Target: minimum optical phonon frequency of 55.8 cm⁻¹, tolerance 2.0 cm⁻¹, among 10 crystals of space group P-4m2. Minimum optical phonon frequency is computed per candidate, using PBEsol in Quantum ESPRESSO.

Mean nearest-neighbour distance of the candidates, from earlier calculations:

```
candidate  mean nearest-neighbour distance (Å)
NaTiCuN2                                 2.108
Ga2SbAs                                  2.523
Mg2TeS                                   2.557
Si7Sn                                    2.389
Al4Sb3As                                 2.599
SiSnC2                                   1.981
In2PN                                    2.291
YAl2Ga3N6                                1.959
GeSnPb2                                  2.795
ZnCdSe2                                  2.500
```

Among crystals of space group P-4m2, earlier results link a larger mean nearest-neighbour distance to a lower minimum optical phonon frequency in most cases. The search uses this to pick the next candidate.

Starting with In2PN, the minimum optical phonon frequency comes out as 84.6 cm⁻¹. This is too high, so a crystal with a larger mean nearest-neighbour distance comes next: Si7Sn, whose mean nearest-neighbour distance is 2.389 Å. It gives 73.2 cm⁻¹. From a linear estimate, the target lies at a mean nearest-neighbour distance of about 2.539 Å. Ga2SbAs has 2.523 Å and yields 58.8 cm⁻¹. Line through the last two results: mean nearest-neighbour distance ≈ 2.551 Å. Nearest candidate left is Mg2TeS at 2.557 Å. It gives 84.1 cm⁻¹. Mg2TeS goes the wrong way. Mean nearest-neighbour distance alone does not decide the outcome. Result too high. Next candidate Al4Sb3As, mean nearest-neighbour distance 2.599 Å, larger than before. Result 56.0 cm⁻¹. The result is close enough to 55.8 cm⁻¹, so this crystal is the one. Search finished.